Finding the strain along [11-20] under uniaxial stress that gives WSeS (P-3m1) a target minimum direct gap

The question is which strain along [11-20] under uniaxial stress brings the minimum direct gap of WSeS (P-3m1) to 1.596 eV within 0.007 eV. I calculate this with LDA in GPAW. The calculations start from structures previously relaxed with PBE+D3(BJ). The available settings are -1, 0, +1 and +2 %, and I have no runs between them.

At 0 %, the first result is 1.694 eV. As the value is too high and one run leaves the direction open, my second run is at +1 %, with 1.644 eV.

Drawing a straight line through the last two results, I expect the target at about +2.0 %. At +2 %, the nearest setting, I get 1.600 eV. With this, the search is done. The result is within the tolerance, and it took three runs.